Task: find which of 13 films with (110) faces has an electron affinity of 1.54 eV, within 0.10 eV. The electron affinity is calculated for one candidate at a time with HSE03 in VASP. Relaxation of the structures had been done separately with PBE. The band gap of each candidate is known from earlier calculations and is listed below.

| candidate | crystal structure | film | band gap (eV) |
|---|---|---|---|
| CsRbClF(110) | P4mm | 9.5 Å | 5.6 |
| MgO(110) | rock salt | 16.5 Å | 3.2 |
| BN(110) | zinc blende | 9.0 Å | 3.4 |
| Rb2KScH6(110) | Fm-3m | 13.0 Å | 3.7 |
| RbKIBr(110) | P4/mmm | 3.5 Å | 4.7 |
| TiS2(110) | Pca2_1 | 12.7 Å | 1.2 |
| InSb(110) | zinc blende | 14.1 Å | 0.8 |
| ScInN2(110) | P4/mmm | 9.2 Å | 0.6 |
| ZnGeP2(110) | I-42d | 5.8 Å | 0.7 |
| GePbSe2(110) | P4/mmm | 11.9 Å | 1.2 |
| YScN2(110) | P4/mmm | 7.1 Å | 0.9 |
| Mg4SnPb(110) | – | 10 Å, Sn at the surface | 0.3 |
| Sb4Te3Se3(110) | C2/m | 14.0 Å | 0.9 |

For films with (110) faces, earlier results link a larger band gap to a mostly smaller electron affinity. The next candidate is chosen on that basis.

TiS2(110) is calculated first and gives 4.61 eV. Above target. The next candidate, CsRbClF(110), has a larger band gap of 5.6 eV and returns 1.06 eV. A straight line through the last two results puts the target at a band gap of about 5.0 eV. Of the remaining candidates, RbKIBr(110) (4.7 eV) is nearest. It gives 1.53 eV. This is the crystal that was looked for, and the search ends.